I want the biaxial strain in the (100) plane at which the mean nearest-neighbour distance of ScAlN2 (P4/mmm) reaches 2.124 Å, within 0.003 Å. I calculate it with revPBE in ABINIT. The available settings are -2.4, -1.2, 0, +1.2 and +2.4 %, and nothing in between.

First run, at 0 %: 2.169 Å. I need to correct a value that is too high. Given that stretching a crystal usually moves its atoms apart, the setting to try is -2.4 %. It yields 2.126 Å. This is close enough to 2.124 Å. The search ends after two runs.